PtMoS4 (P2/m): adjusting pressure to reach a target lattice parameter c

The aim is to find the pressure at which PtMoS4 (P2/m) has a lattice parameter c of 6.206 Å, to within 0.001 Å. The runs use rev-vdW-DF2 in CP2K 2026.2. The settings available for the runs are 0, 0.5, 1 and 2 GPa, and no others.

The search opens with a run at 0 GPa, which gives 6.222 Å. Because pressure usually shortens the lattice parameters and the current value is too high, the next setting to try is 0.5 GPa. This yields 6.218 Å. The linear estimate from the last two runs puts the target near 2.00 GPa. We run at 2 GPa, the closest setting available, and get 6.206 Å. That meets the target: at 2 GPa the value is 6.206 Å. This took three runs.